## How I picked one of the crystals that contain cobalt for its transverse speed of sound

Here the goal is a transverse speed of sound of 4.03 km/s, to within 0.02 km/s, among 12 crystals that contain cobalt. I did the calculations one by one with EAM in LAMMPS.

Here is the mean nearest-neighbour distance for each candidate, taken from earlier calculations:

```
candidate,structure,mean nearest-neighbour distance (Å)
Co4Ni3Cu5,Pmm2,2.4964
CoCu,C2/m,2.5119
AlCo,CsCl type,2.4221
FeCoNi,Imm2,2.4966
Fe2CoNi4Pd,Pmmm,2.5057
Fe3Co3Pt2,Pmmm,2.5447
Fe4CoNi3,R3m,2.5118
Fe4Co3Ni,Im-3m,2.4564
Co2PdPt,C2/m,2.6137
Co3Ni2Cu3,P2/m,2.4994
TiCo2Ag,P-6m2,2.6809
Al2Co5Pt,R-3m,2.4836
```

Earlier results for crystals that contain cobalt suggest that the transverse speed of sound is mostly lower when the mean nearest-neighbour distance is larger. That guided my choice. The first candidate is Co2PdPt, and its transverse speed of sound comes out as 2.23 km/s. That is too low. The next candidate has a smaller mean nearest-neighbour distance. It is AlCo, at 2.4221 Å, and it gives 4.04 km/s. This is the one, and the search ends here.